Which of 15 crystals of four elements has a formation energy of -0.739 eV/atom, to within 0.100 eV/atom? The formation energy is calculated with vdW-DF-C09 in SIESTA, one candidate at a time.

Values of volume per atom for the candidates come from earlier calculations and are given below.

```
candidate    structure  volume per atom (Å³)
InB7As3P5           Cm                 14.17
InBSbN            Pmm2                 18.28
CdMoSiO6          P312                 11.17
Al3Ga3P2N4          Cm                 13.75
In3AuSb2Te2      P-4m2                 34.58
TaNbCN          P6_3mc                 11.03
TaNb2AsO10          Pm                 13.48
Ba2ZrTiO6        Fm-3m                 13.61
GeSbAsSe4          R3m                 23.58
La2ScAlO6          R-3                 11.98
La3TiAl2O9      P4/mmm                 11.30
InB3SbN3          Pmm2                 18.72
Al6Ni2CuPt3       Cmmm                 13.55
SnPbSeS           Amm2                 25.91
GaIn4As3P2         R3m                 26.67
```

For crystals of four elements, earlier results link a larger volume per atom with a higher formation energy in most cases. That trend steers the choice of candidate.

First candidate: Ba2ZrTiO6. It gives -3.626 eV/atom. That is too low, so next comes a crystal with a larger volume per atom: GaIn4As3P2, at 26.67 Å³. It gives -0.203 eV/atom. Joining the last two points with a straight line gives a volume per atom near 24.62 Å³. GeSbAsSe4, with 23.58 Å³, is nearest among the rest and gives -0.078 eV/atom. The result for GeSbAsSe4 moved away from the target, against the rule of thumb. So volume per atom is not all that counts. The search continues. Since the value is too high, InB3SbN3 is chosen for its smaller volume per atom of 18.72 Å³. Its result is -0.219 eV/atom. That is too high, so next comes a crystal with a smaller volume per atom: InB7As3P5, at 14.17 Å³. It gives -0.104 eV/atom. Against the rule of thumb, InB7As3P5 ends up further from the target. Clearly volume per atom is not the only factor. The search goes on. Since the value is too high, Al3Ga3P2N4 is chosen for its smaller volume per atom of 13.75 Å³. Its result is -0.811 eV/atom. That result meets the target of -0.739 eV/atom, and the search stops after six runs.